Screening crystals of two elements for a target maximum atomic spin moment

This search looks for a maximum atomic spin moment of 0.817 μB, within 0.090 μB, among 13 crystals of two elements. Each candidate is calculated in turn, using revPBE in GPAW. Earlier calculations provide the mean nearest-neighbour distance for all candidates, as listed here.

\begin{tabular}{lr}
\hline
candidate & mean nearest-neighbour distance (Å) \\
\hline
Fe3Pt (Cu3Au type) & 2.67 \\
NiPt2 (fluorite) & 2.51 \\
AlFe (CsCl type) & 2.51 \\
VFe (CsCl type) & 2.52 \\
VO2 (fluorite) & 2.07 \\
TiCo (CsCl type) & 2.60 \\
CoSi (CsCl type) & 2.43 \\
AlCo (WC type) & 2.49 \\
FeCo (CsCl type) & 2.49 \\
Al2Co (CdI2 type) & 2.48 \\
GaFe3 (Cu3Au type) & 2.61 \\
FePt3 (Cu3Au type) & 2.78 \\
VPt3 (Cu3Au type) & 2.78 \\
\hline
\end{tabular}

Earlier results for crystals of two elements show that those with a larger mean nearest-neighbour distance mostly have a larger maximum atomic spin moment. This guides the choice.

First we calculate NiPt2. The maximum atomic spin moment is 0.970 μB.

This is too high. So a crystal with a smaller mean nearest-neighbour distance is next: Al2Co, with 2.48 Å. It gives 0.689 μB.

Below the target, so we move to a larger mean nearest-neighbour distance. AlCo has 2.49 Å and gives 0.772 μB.

This crystal meets the target of 0.817 μB. The search ends here.